For HfSn3O8 (P2/m), we look for the biaxial strain in the (001) plane that gives a band gap of 4.239 eV, to within 0.020 eV. Each run is a PBE0@PBE calculation in GPAW 26.7.0. The atomic positions and cell shapes come from an earlier relaxation with PBEsol. Only the settings -1.2, 0, +1.2 and +2.4 % are open to calculation, and no values in between can be tried.

Starting at +1.2 %, we find 3.985 eV. The value is too low, but from one run we cannot tell the direction. So we try 0 %, which gives 4.106 eV. By a straight-line estimate from the two latest runs, we need about −1.3 %. The closest setting is −1.2 %, which gives 4.229 eV. This is within the tolerance, and the search ends here after three runs.

For reference, every run from the steps above is collected in the following table, in the order in which it was made.

```
strain (%)  band gap (eV)
1.2                 3.985
0                   4.106
−1.2                4.229
```